Here we search 14 crystals of three elements for a volume per atom of 22.721 Å³, allowing 0.600 Å³ either way. Every calculation is a MACE-MPA-0+D3(BJ) run in MACE 0.3.16, made for one candidate before moving on.

The mean atomic mass of each candidate is already known and is given in the table below.

\begin{tabular}{lrr}
\hline
candidate & structure & mean atomic mass (u) \\
\hline
SrCaO2 & P-3m1 & 39.92 \\
Zn2SeS & R3m & 60.45 \\
Sn5Se2S8 & P3m1 & 67.20 \\
Si2GeO6 & C222 & 24.98 \\
TiSi3O8 & Immm & 21.68 \\
InAuF4 & Cmmm & 64.63 \\
BiSb3Se6 & Cm & 104.81 \\
Zr3HfO8 & Cmmm & 48.35 \\
MgHfO3 & R32 & 50.16 \\
YAl2N3 & P3m1 & 30.82 \\
Si3Sb2O9 & P6\_3/m & 33.70 \\
Mg3Se2S & P3m1 & 43.82 \\
GaIn5As6 & Pm & 91.11 \\
Zn2TeSe & P3m1 & 84.33 \\
\hline
\end{tabular}

In earlier results for crystals of three elements, those with a higher mean atomic mass have mostly had a larger volume per atom, so we choose candidates with this in mind.

For the first candidate, SrCaO2, we obtain a volume per atom of 15.371 Å³.

That is too low, so we turn to a crystal with a higher mean atomic mass: Sn5Se2S8, whose mean atomic mass is 67.20 u. It gives 22.952 Å³.

So this is the crystal we were seeking, and no further candidates need be examined.